The task is to find the pressure at which Ba2ZrTiO6 (P4/mmm) has a change in volume per atom of -3.430 %, within 0.400 %. Calculations with PBEsol, run in ABINIT, provide the answer. The available runs cover 4, 8, 12 and 16 GPa and nothing in between.

At 4 GPa, the first calculation yields -2.199 %. The search began at one boundary of the settings, where the value proved too high. Moving to the only side left, it tries 12 GPa and finds -5.949 %.

The last two results, joined by a straight line, suggest about 6.6 GPa. At 8 GPa, the nearest setting on offer, the value is -4.167 %. The result for 4 GPa and the result for 8 GPa lie on either side of -3.430 %, and these two settings are neighbours, so nothing in between is available. Neither value is within the tolerance. The closest is -4.167 %, obtained with 8 GPa, and a straight line between the two results reaches the target at about 6.5 GPa.